Which of these 15 crystals that contain sulfur has a minimum direct gap of 1.15 eV, give or take 0.10 eV? One candidate at a time, r2SCAN+D3(BJ) calculations in GPAW 26.7.0 answer that.

Earlier calculations give the mean nearest-neighbour distance of every candidate, listed below.

```
candidate         mean nearest-neighbour distance (Å)
Mo2TeSe2S (P3m1)                               2.5211
BaS2 (I4/mmm)                                  2.4863
WMoSe3S (P3m1)                                 2.4871
MoSeS (C2/m)                                   2.4391
Zr2Hf3S10 (C2/m)                               2.5445
CdHgSeS (P3m1)                                 2.5689
ZnS (NiAs type)                                2.5260
PtSnS4 (C2/m)                                  2.4219
Mo2TeSeS2 (P3m1)                               2.4811
Zr2TiSe5S (Cm)                                 2.5753
GeSnSe2S2 (C2/m)                               2.5115
ZnS (wurtzite)                                 2.3173
WMoSe2S2 (P3m1)                                2.4464
MgZn2S3 (P3m1)                                 2.3341
AlGaSeS (P3m1)                                 2.3877
```

To pick the next candidate, it helps that earlier results for crystals that contain sulfur show the minimum direct gap mostly falling as the mean nearest-neighbour distance rises: a larger mean nearest-neighbour distance tends to mean a smaller minimum direct gap.

The first candidate is WMoSe3S, and its minimum direct gap comes out as 1.01 eV. Since the result is below the target, I picked Mo2TeSeS2, with a smaller mean nearest-neighbour distance of 2.4811 Å, and got 1.21 eV. It falls within the tolerance, so the crystal has been found.